Finding the thickness of a film with (100) faces that gives HfO2 (P4_2/nmc) a target electron affinity

At which thickness of a film with (100) faces does the electron affinity of HfO2 (P4_2/nmc) come to 1.99 eV, within 0.02 eV? To answer this, PBE calculations are run in GPAW at several settings. The calculations start from structures that were relaxed earlier with r2SCAN. No run can be made at settings other than 3.6, 5.3, 7.1 and 8.9 Å.

Starting at 3.6 Å, the calculation returns 2.14 eV.

With the first run at the edge of the available settings already too high, the search can only continue in one direction. It proceeds to 7.1 Å, where the result is 1.99 eV. That is close enough to the target of 1.99 eV, and the search stops after two runs.